This section seeks, among 9 films with (10-10) faces, one whose electron affinity is 2.691 eV within 0.100 eV. Each candidate is calculated in turn with r2SCAN+rVV10 in VASP. Relaxed structures were taken from a prior step with PBEsol. Values of the band gap, known from earlier calculations, are collected below for all candidates.

```
candidate      crystal structure              film  band gap (eV)
InN(10-10)              wurtzite            12.3 Å          0.341
MgO(10-10)              wurtzite            14.3 Å          3.444
ScGaO3(10-10)           P6_3/mmc             5.7 Å          1.835
LiBr(10-10)             wurtzite            10.7 Å          5.664
AlN(10-10)              wurtzite            13.5 Å          3.175
GaN(10-10)              wurtzite             5.5 Å          2.230
SiC(10-10)             NiAs type             5.0 Å          0.252
SnC(10-10)              wurtzite  15.4 Å, H-capped          1.751
Ge(10-10)               P6_3/mmc  10.4 Å, H-capped          0.944
```

As earlier results for films with (10-10) faces show, those with a larger band gap tend to have a smaller electron affinity, which serves as a guide in choosing candidates.

With MgO(10-10) as the first candidate, the result is 2.255 eV. With the value too low, AlN(10-10) follows, having a smaller band gap of 3.175 eV. It gives 2.728 eV. Since the result is close enough to the target of 2.691 eV, this is the crystal sought, found after two runs.